Choosing the share of Au replaced by Cd that gives CsRb3Au4 (P4/mmm) a target distance to the site's neighbours

The task: find the share of Au replaced by Cd at which CsRb3Au4 (P4/mmm) has a distance to the site's neighbours of 3.6499 Å, give or take 0.0070 Å. Each trial is an LDA calculation run in VASP 6.6.1. Only the settings 0, 6.25, 12.5 and 25 % are open to us, so we work with these.

As a starting point we take 6.25 %, which gives 3.7307 Å. The value is above the target, but a single run does not show the direction. A second run at 12.5 % gives 3.7324 Å.

We went the wrong way. Switching to 0 %, on the opposite side, gives 3.6457 Å. This meets the target of 3.6499 Å within the tolerance, which took three runs in all.

To keep track of the steps, the following table gives each run in turn, starting with the first.

```
share replaced (%),mean distance to neighbours (Å)
6.25,3.7307
12.5,3.7324
0,3.6457
```